# Screening crystals of space group Immm that contain oxygen by Young's modulus

This entry identifies which of 8 crystals of space group Immm that contain oxygen has a Young's modulus of 371.37 GPa, within 10.00 GPa. It calculates the Young's modulus for one candidate at a time with PBEsol in VASP. For each candidate, the mean nearest-neighbour distance is already known from earlier calculations:

| candidate | mean nearest-neighbour distance (Å) |
|---|---|
| Si3GeO8 | 1.781 |
| Ca2CuO3 | 2.038 |
| Ba2CuO3 | 2.192 |
| K2PdO2 | 2.258 |
| W3SnO8 | 1.998 |
| Sr2CuO3 | 2.123 |
| HfSn3O8 | 2.069 |
| Hf3GeO8 | 1.974 |

The search relies on a trend from earlier results for crystals of space group Immm that contain oxygen: where the mean nearest-neighbour distance is larger, the Young's modulus is mostly lower. Sr2CuO3 comes first and gives 151.94 GPa. Since the value lies below the target, the search picks Si3GeO8, whose mean nearest-neighbour distance of 1.781 Å is smaller. It gives 455.16 GPa. The value is too high, so Hf3GeO8, with a larger mean nearest-neighbour distance of 1.974 Å, comes next and gives 273.33 GPa. The search ends without a match. The results so far and the rule that guides the search place the wanted crystal at a mean nearest-neighbour distance between 1.781 Å and 1.974 Å, but no untried candidate falls in that range. The closest result belongs to Si3GeO8, at 455.16 GPa.